Given 13 films with (111) faces, we look for one whose work function equals 3.338 eV within 0.070 eV, calculating candidates one by one with PBE in Quantum ESPRESSO 7.5. Earlier calculations give the following values of mean nearest-neighbour distance for the candidates.

```json
[
  {"candidate": "LaPb3(111)", "crystal structure": "Cu3Au type", "film": "11.5 Å", "mean nearest-neighbour distance (Å)": 3.399},
  {"candidate": "Tl(111)", "crystal structure": "bcc", "film": "9.2 Å", "mean nearest-neighbour distance (Å)": 3.309},
  {"candidate": "Ni(111)", "crystal structure": "fcc", "film": "6.1 Å", "mean nearest-neighbour distance (Å)": 2.462},
  {"candidate": "Pt(111)", "crystal structure": "fcc", "film": "16.0 Å", "mean nearest-neighbour distance (Å)": 2.798},
  {"candidate": "La9Al2In(111)", "crystal structure": "–", "film": "9 Å, Al at the surface", "mean nearest-neighbour distance (Å)": 3.384},
  {"candidate": "In(111)", "crystal structure": "bcc", "film": "7.7 Å", "mean nearest-neighbour distance (Å)": 3.172},
  {"candidate": "Zr2Ir3Ru3(111)", "crystal structure": "–", "film": "9 Å, Ru at the surface", "mean nearest-neighbour distance (Å)": 2.732},
  {"candidate": "Al(111)", "crystal structure": "fcc", "film": "16.3 Å", "mean nearest-neighbour distance (Å)": 2.854},
  {"candidate": "NbIr3(111)", "crystal structure": "Cu3Au type", "film": "9.1 Å", "mean nearest-neighbour distance (Å)": 2.665},
  {"candidate": "AuW3(111)", "crystal structure": "–", "film": "7 Å, Au at the surface", "mean nearest-neighbour distance (Å)": 2.628},
  {"candidate": "Au(111)", "crystal structure": "bcc", "film": "8.6 Å", "mean nearest-neighbour distance (Å)": 2.766},
  {"candidate": "In2Pt(111)", "crystal structure": "antifluorite", "film": "7.5 Å", "mean nearest-neighbour distance (Å)": 2.793},
  {"candidate": "ZrIr3(111)", "crystal structure": "Cu3Au type", "film": "6.9 Å", "mean nearest-neighbour distance (Å)": 2.751}
]
```

Among films with (111) faces, a larger mean nearest-neighbour distance mostly goes with a smaller work function, according to earlier results. The search uses this rule.

For AuW3(111), the first candidate, the calculation gives 4.833 eV. The result exceeds the target. We therefore choose In(111), whose mean nearest-neighbour distance is larger (3.172 Å), and obtain 3.825 eV. This result is too high. A crystal with a larger mean nearest-neighbour distance is tried next. That is La9Al2In(111), with a mean nearest-neighbour distance of 3.384 Å. It gives 2.986 eV. A linear estimate based on the last two runs points to a mean nearest-neighbour distance of about 3.295 Å. Tl(111), at 3.309 Å, is the nearest remaining choice and gives 3.322 eV. This crystal is the one sought, and the search ends.